At which strain along [0001] under uniaxial stress does WN2 (P6_3/mmc) have a band gap of 0.98 eV, to within 0.02 eV? We address this with PBE calculations in VASP 6.6.1. Only the settings -2.4, -1.2, 0, +1.2 and +2.4 % were available for the runs.

The starting point is 0 %. It gives 1.22 eV. The value exceeds the target. A second run at +2.4 % is needed to find the direction. It yields 0.98 eV. The result is within the tolerance. No further runs are needed.